Calculations with r2SCAN+D3(BJ) in the unnamed plane-wave code are used to find which of 9 selenium-doped crystals has a change in volume per atom of 0.266 %, within 0.060 %. They are made for one candidate at a time. For each candidate, the distance to the site's neighbours is already known from previous calculations, and the table below gathers them.

| candidate | crystal structure | defect | mean distance to neighbours (Å) |
|---|---|---|---|
| ZrI2Cl2 | P2/c | Se-doped, cell of 30 atoms | 2.6730 |
| ZrHfTiS6 | P3m1 | Se-doped, cell of 36 atoms | 2.5834 |
| HfS2 | CdI2 type | Se-doped, cell of 27 atoms | 2.6634 |
| Bi3Te2S | P-3m1 | Se-doped, cell of 48 atoms | 2.8881 |
| Sc2S3 | Fddd | Se-doped, cell of 40 atoms | 2.6640 |
| HfTe2 | CdI2 type | Se-doped, cell of 27 atoms | 2.6707 |
| Hf3Te2 | I4/mmm | Se-doped, cell of 25 atoms | 2.7561 |
| BeCl2 | Ibam | Se-doped, cell of 30 atoms | 2.2063 |
| GeN2 | Pa-3 | Se-doped, cell of 24 atoms | 1.7719 |

Earlier results for selenium-doped crystals show that those with a larger distance to the site's neighbours mostly have a smaller change in volume per atom. This guides the choice of the next candidate.

The first candidate is Se-doped GeN2, whose change in volume per atom comes out as 10.728 %.

Too high. Following the rule of thumb, we choose Se-doped Hf3Te2, whose distance to the site's neighbours of 2.7561 Å is larger, and find -1.116 %.

By a linear estimate the target should lie at a distance to the site's neighbours of about 2.6413 Å. No remaining candidate is closer than Se-doped HfS2, at 2.6634 Å, and its result is 0.819 %.

A linear estimate from the last two results places the target near a distance to the site's neighbours of 2.6899 Å. The closest candidate left is Se-doped ZrI2Cl2, with 2.6730 Å. It yields 0.237 %.

The result meets the target of 0.266 % within the tolerance, and this crystal is the one sought.